This search goes through 12 sulfur-doped crystals until one reaches a change in volume per atom of 2.28 % within 0.20 %. Calculations use SevenNet-l3i5 in SevenNet 0.13.0, one candidate at a time.

The table lists the distance to the site's neighbours of each candidate, taken from earlier calculations.

| candidate | crystal structure | defect | mean distance to neighbours (Å) |
|---|---|---|---|
| Zr3C2N | P-31m | S-doped, cell of 36 atoms | 2.4922 |
| GaInAsP | Cm | S-doped, cell of 32 atoms | 2.6036 |
| HfTi2N3 | P2/m | S-doped, cell of 24 atoms | 2.3499 |
| Ta6CN2 | P-31m | S-doped, cell of 27 atoms | 2.3603 |
| SiGe | P2_1/m | S-doped, −1.2% biaxial strain in the (001) plane, cell of 32 atoms | 2.4933 |
| BaRuO3 | R-3m | S-doped, cell of 30 atoms | 2.3671 |
| TaNbC2 | P-6m2 | S-doped, cell of 32 atoms | 2.3833 |
| BeSiN2 | I-42d | S-doped, cell of 32 atoms | 2.0524 |
| LiLa2FeO6 | R-3 | S-doped, cell of 40 atoms | 2.1588 |
| B3PC6N2 | P1 | S-doped, cell of 48 atoms | 1.8166 |
| Ba2IrO4 | I4/mmm | S-doped, cell of 35 atoms | 2.3548 |
| BaCu4As2 | R-3m | S-doped, cell of 28 atoms | 2.7455 |

The choice of candidate follows a trend seen in earlier results for sulfur-doped crystals: a larger distance to the site's neighbours mostly comes with a smaller change in volume per atom. For S-doped HfTi2N3, the first candidate, the calculated change in volume per atom is 3.88 %. The result is above the target. We move to a larger distance to the site's neighbours and try S-doped GaInAsP (2.6036 Å), which gives 0.41 %. A linear estimate from the last two results points to a distance to the site's neighbours near 2.4669 Å. The closest remaining candidate is S-doped Zr3C2N, at 2.4922 Å, with a result of 1.61 %. From a linear estimate, the target lies at a distance to the site's neighbours of about 2.4300 Å. Among the candidates left, S-doped TaNbC2 is closest with 2.3833 Å, giving 2.18 %. With this result, the sought crystal is found and the search is complete.